**Which of the sheets that contain selenium has the wanted electron affinity**

Which of these 11 sheets that contain selenium reaches an electron affinity of 4.1 eV within 0.1 eV? Running them in turn with PBEsol in GPAW 26.7.0 with local orbitals. Each candidate already has a calculated band gap. The values are below.

<table>
<tr><th>candidate</th><th>band gap (eV)</th></tr>
<tr><td>InSb2Se4Br</td><td>1.183</td></tr>
<tr><td>Ge2SeS</td><td>1.040</td></tr>
<tr><td>Hf2TeSe3</td><td>0.000</td></tr>
<tr><td>In2Se3</td><td>1.301</td></tr>
<tr><td>Bi2Se3</td><td>1.144</td></tr>
<tr><td>Sn2SeS</td><td>0.964</td></tr>
<tr><td>Bi5SbSe9</td><td>0.694</td></tr>
<tr><td>HfSn3Se2S6</td><td>0.436</td></tr>
<tr><td>ScInSb4Se8Br2</td><td>1.198</td></tr>
<tr><td>Sn3Se2S4</td><td>0.985</td></tr>
<tr><td>WSe2</td><td>1.695</td></tr>
</table>

We pick using a trend seen before in sheets that contain selenium. Those with a larger band gap mostly have a smaller electron affinity. The trend is not assumed beyond sheets that contain selenium.

1. Started with WSe2. Got 3.4 eV.
2. This is below the target, so a crystal with a smaller band gap is next: In2Se3, with 1.301 eV. It gives 4.0 eV.

In2Se3 meets the target with 4.0 eV. Done after two runs.